### Which of the crystals of space group P3m1 has the wanted Debye temperature?

The task is to find, among 16 crystals of space group P3m1, a crystal whose Debye temperature is 404.4 K, to within 10.0 K. Each candidate is calculated in turn with SevenNet-l3i5 in SevenNet. We start from the mean atomic mass, which is known for all candidates. It is listed here:

```
candidate   mean atomic mass (u)
CoPt2W2Si4                103.23
NbWC                       96.25
ZnCuO2                     40.23
La2HSeSF                   68.14
Y2Sc3InN6                  42.63
Be2Hg2SeS3                 74.29
ZnHgSe2                   105.98
TiNbC                      50.93
Si7Ge5                     46.65
Si3Ge2Sn                   58.04
CoNiPt                    104.24
Co3Ni2Pd5                  82.63
TaNbC                      95.29
Ta2WCN2                    97.63
MgZn2CuO4                  35.33
Ta2GeC                    111.64
```

The choice is guided by earlier results for crystals of space group P3m1. In these, a higher mean atomic mass mostly comes with a lower Debye temperature.

The first candidate is Y2Sc3InN6, with a Debye temperature of 615.4 K. Too high. TaNbC, with a higher mean atomic mass of 95.29 u, comes next. It yields 390.4 K. Below the target: a lower mean atomic mass is needed, and Be2Hg2SeS3, at 74.29 u, gives 230.2 K. The rule of thumb does not hold for Be2Hg2SeS3, whose result lies further from the target. Clearly more than the mean atomic mass counts here, and we continue. As the value falls short of the target, a crystal with a lower mean atomic mass is chosen next. This is Si7Ge5, at 46.65 u, and the result is 403.4 K. With this result the search ends: this crystal is the one that was looked for.